A series of TPSS calculations in VASP was undertaken to establish the strain along [0001] under uniaxial stress at which the band gap of AlB2AsP2 (P3m1) lies within 0.020 eV of 0.426 eV. The available settings are limited to -1.2, 0, +1.2 and +2.4 %, and calculations at intermediate values are not possible.

The initial run was made at -1.2 % and produced 0.744 eV.

The first run used the setting at one end of the range, and its value came out too high. That leaves only the settings on one side, so 0 % is tried next. It gives 0.651 eV.

On a straight-line estimate through the last two results, the target lies at about +2.9 %. The next run was therefore made at +2.4 %, the nearest possible setting, and gave 0.424 eV.

The result is within the tolerance, so no further runs are required.